**Screening crystals that contain germanium for a specified volume per atom**

The volume per atom of 14 crystals that contain germanium is calculated one candidate at a time, with BEEF-vdW in VASP 6.6.1, until one reaches 10.655 Å³ within 0.700 Å³. For all candidates the mean atomic mass is known and listed below.

```json
[
  {"candidate": "BaSrCu2Ge6 (Amm2)", "mean atomic mass (u)": 78.8},
  {"candidate": "Hf2GeN4 (I-42d)", "mean atomic mass (u)": 69.4},
  {"candidate": "Ge2N2O (Cmc2_1)", "mean atomic mass (u)": 37.9},
  {"candidate": "CdGeP2 (I-42d)", "mean atomic mass (u)": 61.7},
  {"candidate": "Cu4GeSnTe6 (Cm)", "mean atomic mass (u)": 100.9},
  {"candidate": "TiZn2GeO6 (R3)", "mean atomic mass (u)": 34.7},
  {"candidate": "LaMnGe (P4/nmm)", "mean atomic mass (u)": 88.8},
  {"candidate": "Ca6SiGeO2 (P4/mmm)", "mean atomic mass (u)": 37.3},
  {"candidate": "Ca3GeO (Pm-3m)", "mean atomic mass (u)": 41.8},
  {"candidate": "TiNbSi2Ge2 (F222)", "mean atomic mass (u)": 57.0},
  {"candidate": "SrGeO3 (cubic perovskite)", "mean atomic mass (u)": 41.6},
  {"candidate": "Cu2GeTe3 (Imm2)", "mean atomic mass (u)": 97.1},
  {"candidate": "SiGeO4 (I4_1md)", "mean atomic mass (u)": 27.5},
  {"candidate": "Hg2GeSnP4 (I-4)", "mean atomic mass (u)": 89.6}
]
```

Earlier results for crystals that contain germanium show that a higher mean atomic mass mostly goes with a larger volume per atom. This guides the choice of candidates. Cu4GeSnTe6 is calculated first and gives 29.458 Å³. Too high. Next is a crystal with a lower mean atomic mass: SiGeO4, at 27.5 u. It gives 8.892 Å³. Following a linear estimate, the target should lie at a mean atomic mass of about 33.8 u. No remaining crystal is closer to this than TiZn2GeO6, at 34.7 u. Its result is 10.354 Å³. That is close enough to the target, and this crystal is the one looked for.